Selection of a crystal from crystals that contain carbon for a set formation energy

The question addressed was which of 14 crystals that contain carbon would have a formation energy of 0.65 eV/atom with a tolerance of 0.06 eV/atom. Calculations with MACE-MPA-0 in MACE were performed on one candidate at a time. For each candidate, the volume per atom obtained in earlier calculations is listed in the table that follows.

| candidate | structure | volume per atom (Å³) |
|---|---|---|
| Ti4GeC3 | P-43m | 15.2 |
| Ti2Mo2CN | I-4m2 | 13.1 |
| Ge2SnC3 | P3m1 | 14.0 |
| TiCrCN | R3m | 8.8 |
| LaYB4C4 | P4/m | 10.8 |
| Si2GePb2C3 | Fmm2 | 16.6 |
| MnCoTeC | Pmn2_1 | 13.9 |
| Si7Ge3SnC5 | Cm | 14.8 |
| ZrHf3Si2C2 | Pm | 14.3 |
| Fe6Ge2C | P-62m | 11.0 |
| Cr2GaC | P6_3/mmc | 11.2 |
| HfMoC | Pnma | 14.0 |
| GeCO4 | P4/nbm | 8.2 |
| MnCrB7C | Pm | 7.3 |

Earlier results for crystals that contain carbon showed that those with a larger volume per atom mostly had a higher formation energy, and this guided the choice of candidates.

1. GeCO4 was calculated first, and its formation energy was found to be -0.91 eV/atom.
2. The value lay below the target, so the search moved to a larger volume per atom. For Ti4GeC3, with 15.2 Å³, the calculation gave 0.06 eV/atom.
3. Being too low, the result led to the choice of Si2GePb2C3, a crystal with a larger volume per atom of 16.6 Å³, which yielded 0.60 eV/atom.

The crystal was therefore the one sought, and the search concluded.